At which share of Ge replaced by Si does the shear modulus of Ge (diamond) come to 55 GPa, within 1 GPa? This was determined from r2SCAN calculations in the unnamed plane-wave code. Within this study, runs can be made at 0, 37.5, 50, 87.5 and 100 % and at no other setting.

Starting from 50 %, we obtain 64 GPa. To establish a direction after this too-high value, we calculated at 37.5 %, obtaining 62 GPa.

The last step went in the right direction but not far enough, so we continued to 0 %, which gives 55 GPa. Since this result is within the tolerance, no further runs were needed. In total, the search took three runs.